## Screening crystals of space group Cm that contain carbon for formation energy

Which of 12 crystals of space group Cm that contain carbon has a formation energy of 0.417 eV/atom, to within 0.040 eV/atom? The formation energy is obtained candidate by candidate from PET-OMAD-S calculations in UPET. The volume per atom of every candidate is known from earlier calculations and is given in the following table.

```
candidate   volume per atom (Å³)
Si6SnC3                   13.735
NbW3CN3                   12.201
Nb3W3C5                   11.242
SiSn6C5                   18.148
Si9GeSnC                  19.308
Ge7Sn3C2                  21.154
TaW3CN3                   12.173
TaNb2VC2                  13.012
Ti7TaSiC3                 14.398
CsRb3Pd2C4                26.397
VW3CN3                    10.918
Ge11C                     20.711
```

Among crystals of space group Cm that contain carbon, a larger volume per atom has in earlier results mostly gone together with a higher formation energy, and the selection follows this relation.

The first candidate is VW3CN3, with a formation energy of -0.391 eV/atom. Since the result is too low, Ge11C is chosen next for its larger volume per atom (20.711 Å³). Its calculation yields 0.194 eV/atom. The value lies below the target. The search therefore moves to Ge7Sn3C2, with a larger volume per atom of 21.154 Å³, and obtains 0.426 eV/atom. With its result inside the tolerance, this crystal is the one sought, and no further candidates are examined.